Which pressure yields the wanted band gap in PbTiO3 (cubic perovskite)

Which pressure gives PbTiO3 (cubic perovskite) a band gap of 1.594 eV? A deviation of up to 0.006 eV is accepted. The band gap is calculated with PBE in Elk. The choice of setting is limited to 0, 4, 8 and 16 GPa.

At 0 GPa, the result is 1.647 eV. The result is too high, and the first run sat at the edge of the range. So only one direction is left. Running 8 GPa gives 1.592 eV. Close enough to the target of 1.594 eV. The search ends after two runs. An interpolation between runs puts exactly 1.594 eV at about 7.71 GPa.